The runs below search 13 crystals that contain zinc for one with a density of 4.58 g/cm³, within 0.08 g/cm³. Candidates are taken in turn, and each is calculated with PET-OMat-S+D3(BJ) in UPET. The following table lists the candidates together with their mean atomic masses, which were available beforehand.

| candidate | mean atomic mass (u) |
|---|---|
| Zn2SeS (Pmc2_1) | 60.4 |
| ZnCd3SeS3 (R3m) | 72.2 |
| ZnAgPS4 (I-4) | 47.5 |
| Mg3ZnO4 (Pm-3m) | 25.3 |
| Zn6TeS5 (C2) | 56.7 |
| Zn2CdTe2Se (I-4m2) | 96.2 |
| ZnAl2Se4 (spinel) | 62.2 |
| ZnTe (zinc blende) | 96.5 |
| Zn3Cd8HgSe10S2 (P1) | 89.6 |
| Zn2TeSe (Pm) | 84.3 |
| ZnCl2 (R-3m) | 45.4 |
| Zn2TeS (P-4m2) | 72.6 |
| Mg3ZnO4 (Pmmm) | 25.3 |

Earlier results for crystals that contain zinc show that those with a higher mean atomic mass mostly have a higher density, and this guided the choice of candidates. The first candidate is ZnCl2, which gives 3.55 g/cm³. Being below the target, this calls for a higher mean atomic mass. The next candidate is therefore Zn2TeSe, whose mean atomic mass of 84.3 u leads to 5.53 g/cm³. From a straight line through the previous two points, the target should correspond to a mean atomic mass of about 65.6 u. The candidate nearest to this is ZnAl2Se4, with 62.2 u, which gives 4.91 g/cm³. A linear estimate from the last two results suggests a mean atomic mass of about 50.4 u. Among the crystals not yet calculated, ZnAgPS4 is the closest, at 47.5 u, and its result is 3.68 g/cm³. According to a linear estimate based on the last two results, a mean atomic mass of about 58.3 u should meet the target. Of the remaining candidates, Zn6TeS5 lies closest at 56.7 u, and the calculation returns 4.54 g/cm³. This crystal is therefore the one the search was looking for, found after five runs.